Which of these 12 films with (010) faces that contain sulfur has an electron affinity of 4.29 eV, within 0.03 eV? The electron affinity is calculated with PBEsol in VASP, one candidate at a time.

Earlier calculations already give the band gap for every candidate, as listed here.

```
candidate        crystal structure    film  band gap (eV)
Ca2ZrSnS6(010)              P2_1/c   3.5 Å          0.967
InBiS3(010)                 P2_1/m   7.7 Å          1.774
NaLiS2(010)                   C2/m   6.9 Å          0.880
Zn2CdHgS4(010)                  Cm   9.9 Å          1.593
AlAgSeS(010)                    Cc   4.1 Å          2.538
SnS(010)                      Pnma   6.0 Å          0.669
Zn5TeSe2S2(010)               Imm2   8.0 Å          1.529
MgCd2S3(010)                  Imm2   6.1 Å          2.234
Zn5TeSeS3(010)                Imm2   3.9 Å          1.812
AgBi2S3Br(010)              P2_1/m   4.0 Å          1.431
MgZnCd2S4(010)                  Cm  10.0 Å          2.185
LiGaS2(010)                 Pna2_1   3.9 Å          3.120
```

The choice here is guided by earlier results for films with (010) faces that contain sulfur, where a larger band gap has mostly come with a smaller electron affinity.

The first crystal calculated is Zn5TeSe2S2(010). Its electron affinity is 3.70 eV. That is too low, so the next candidate has a smaller band gap: SnS(010), with 0.669 eV. It gives 4.27 eV. This crystal is within the tolerance, and the search is complete.